This search goes through 15 crystals that contain nitrogen to find one with a mean nearest-neighbour distance of 1.633 Å, within 0.030 Å. The mean nearest-neighbour distance is calculated for one candidate at a time, using r2SCAN in VASP 6.6.1. The table below gives the mean atomic mass of each candidate, which is known beforehand.

<table>
<tr><th>candidate</th><th>structure</th><th>mean atomic mass (u)</th></tr>
<tr><td>GaB3N4</td><td>P-43m</td><td>19.77</td></tr>
<tr><td>TaMo3N4</td><td>R-3m</td><td>65.60</td></tr>
<tr><td>Sc3Al3GaBN8</td><td>Pm</td><td>25.53</td></tr>
<tr><td>NbN</td><td>P6_3/mmc</td><td>53.46</td></tr>
<tr><td>Sc2Al2InN5</td><td>Imm2</td><td>32.87</td></tr>
<tr><td>AlBN2</td><td>P3m1</td><td>16.45</td></tr>
<tr><td>Zr2Hf2C3N</td><td>R-3m</td><td>73.68</td></tr>
<tr><td>ZnSnN2</td><td>Pmc2_1</td><td>53.03</td></tr>
<tr><td>Ba3N</td><td>P6_3/mcm</td><td>106.50</td></tr>
<tr><td>Hf3Ti2TaN6</td><td>C2/m</td><td>74.68</td></tr>
<tr><td>Cd3BiAs2N</td><td>P-6m2</td><td>101.44</td></tr>
<tr><td>HfRu5N6</td><td>P-6m2</td><td>63.99</td></tr>
<tr><td>ZrTiVN</td><td>P-6m2</td><td>51.01</td></tr>
<tr><td>Hf3Nb2N5</td><td>C2/m</td><td>79.13</td></tr>
<tr><td>Ga5InN6</td><td>P3m1</td><td>45.62</td></tr>
</table>

The choice is guided by a trend seen in earlier results for crystals that contain nitrogen: the ones with a higher mean atomic mass mostly have a larger mean nearest-neighbour distance. We start with Sc3Al3GaBN8, which gives 1.844 Å. The result is above the target, so we move to a lower mean atomic mass and try AlBN2, at 16.45 u. It gives 1.642 Å. The result falls inside the tolerance, so this crystal is the one we were after.